# Finding the pressure that gives ZrGe2SnO6 (R3m) a chosen band gap

The task is to find the pressure at which ZrGe2SnO6 (R3m) has a band gap of 2.254 eV. A deviation of 0.006 eV is allowed. Each run uses LDA in FLEUR. The atomic positions and cells had already been relaxed with PBEsol. Only a fixed set of settings is available. These are 0, 3, 6 and 9 GPa.

The first setting tried is 0 GPa. It yields 2.174 eV.

The first run was made at an extreme setting. Its result was too low. That leaves only the settings on one side. The next choice is 6 GPa, which gives 2.296 eV.

A straight line through the last two runs reaches the target at about 3.9 GPa. The nearest available setting is 3 GPa. It gives 2.256 eV.

The result agrees with 2.254 eV within the tolerance. The search ends after three runs.